Calculations with MACE-MPA-0 in MACE 0.3.16 are used to locate the pressure at which the lattice parameter a of KLiTa2O6 (R3) reaches 5.576 Å to within 0.020 Å. Runs are limited to 0, 3, 6 and 9 GPa, and no intermediate settings are available.

At 0 GPa, the starting point, the result is 5.624 Å. So far the value is too high. It is known that pressure usually shortens the lattice parameters. The search therefore moves to 3 GPa, which gives 5.547 Å. None of the available settings gives a result within the tolerance of the target value. The target, 5.576 Å, lies between the results for 0 GPa and 3 GPa, which are adjacent settings. The closest result is 5.547 Å, for 3 GPa, and a straight line between the two results meets the target at about 1.9 GPa.